# The pressure at which Ge2Sb2Te5 (P-3m1) reaches the wanted lattice parameter a

Our aim was to tune the pressure until the lattice parameter a of Ge2Sb2Te5 (P-3m1) came within 0.008 Å of 4.256 Å. All runs were done in Quantum ESPRESSO with rev-vdW-DF2. The runs were limited to 0, 1.5, 3 and 4.5 GPa, so no other settings were available to us.

At 0 GPa, the result is 4.278 Å. Our current value is too high. From physics we expect that pressure usually shortens the lattice parameters. Following that, we chose 3 GPa, and it gave 4.201 Å. The linear estimate from the last two runs is about 0.9 GPa. We used 1.5 GPa, the nearest available setting, which gives 4.238 Å. Neither 0 GPa nor 1.5 GPa gets within the tolerance of the target, even though 4.256 Å lies between their results and no setting lies between them. The best we have is 1.5 GPa at 4.238 Å. Interpolating linearly gives an estimate of about 0.8 GPa.

For reference, the following table collects every run described above in the order they were done.

| pressure (GPa) | a (Å) |
|---|---|
| 0 | 4.278 |
| 3 | 4.201 |
| 1.5 | 4.238 |